I used PBE+D3(BJ) in CP2K to find which of 10 crystals that contain cadmium reaches an effective electron mass of 0.07 mₑ. The tolerance was 0.01 mₑ, and each run covered one candidate.

Here is the minimum direct gap of each candidate, taken from earlier calculations.

| candidate | structure | minimum direct gap (eV) |
|---|---|---|
| CdGeCl6 | R3 | 2.370 |
| ZnCdP2S6 | C2 | 2.377 |
| Cs2CdPbBr6 | Fm-3m | 2.472 |
| Li2CdGeO4 | C2/m | 2.062 |
| MgZn2CdTe4 | Cm | 1.096 |
| Cd2SeSO8 | Amm2 | 2.222 |
| Zn4CdTe2S3 | R3m | 0.325 |
| CdHgCl4 | P-4m2 | 1.840 |
| MgCdSn2O6 | R3 | 1.552 |
| CdSe | wurtzite | 0.594 |

The choice was guided by earlier results for crystals that contain cadmium. In those, a larger minimum direct gap mostly came with a larger effective electron mass.

The search began with Cd2SeSO8. That gives 0.41 mₑ. That is too high. So the next candidate has a smaller minimum direct gap: MgCdSn2O6, at 1.552 eV. It gives 0.20 mₑ. The last two results, on a straight line, reach the target at a minimum direct gap near 1.137 eV. Among the candidates left, MgZn2CdTe4 is nearest with 1.096 eV. It comes out at 0.09 mₑ. The result is above the target. I moved to a crystal with a smaller minimum direct gap, CdSe with 0.594 eV. It comes out at 0.06 mₑ. That matches the target of 0.07 mₑ. The search ends with this crystal, after four runs.